Among 8 tantalum-doped crystals that contain oxygen, a crystal is sought whose change in volume per atom is 0.97 %, within 0.10 %. Each candidate is calculated in turn with LDA, using VASP 6.6.1.

For each candidate, previous calculations provide the distance to the site's neighbours, as shown below.

| candidate | crystal structure | defect | mean distance to neighbours (Å) |
|---|---|---|---|
| BaZrO3 | cubic perovskite | Ta-doped, cell of 35 atoms | 2.00 |
| LiNbO3 | R3c | Ta-doped, cell of 40 atoms | 1.98 |
| SnO2 | P4_2/mnm | Ta-doped, cell of 24 atoms | 2.00 |
| WMoO6 | P4mm | Ta-doped, cell of 32 atoms | 1.96 |
| ZrGeO4 | I-4m2 | Ta-doped, cell of 30 atoms | 1.98 |
| SrZrO3 | cubic perovskite | Ta-doped, cell of 40 atoms | 1.99 |
| Mg2TiGeO6 | R3 | Ta-doped, cell of 40 atoms | 1.99 |
| TiSiO4 | Cmmm | Ta-doped, cell of 24 atoms | 1.96 |

Within tantalum-doped crystals that contain oxygen, earlier data show that crystals with a larger distance to the site's neighbours mostly have a smaller change in volume per atom. This is used to direct the search.

For the first candidate, Ta-doped LiNbO3, the change in volume per atom is found to be 0.06 %.

As the value is below the target, Ta-doped WMoO6 is tried next, having a smaller distance to the site's neighbours (1.96 Å). It yields 0.93 %.

With the target at 0.97 %, this result is close enough, and the search concludes with this crystal.